# Finding the strain along [001] under uniaxial stress that gives Ga3AlN4 (Cm) the wanted mean nearest-neighbour distance

At what strain along [001] under uniaxial stress does the mean nearest-neighbour distance of Ga3AlN4 (Cm) come to 1.9243 Å (within 0.0009 Å)? To find out, we ran PBEsol calculations in VASP. The available settings are -2.4, -1.2, 0, +1.2 and +2.4 %, and no others can be run.

The first run, at 0 %, gives 1.9195 Å. So far the result is too low. The physics helps here: stretching a crystal usually moves its atoms apart. Following that, we go to +2.4 %, which gives 1.9280 Å.

From a straight line through the last two points, the target should be at roughly +1.4 %. At +1.2 %, the nearest setting, we get 1.9242 Å. This is close enough to the target of 1.9243 Å, which ends the search after three runs.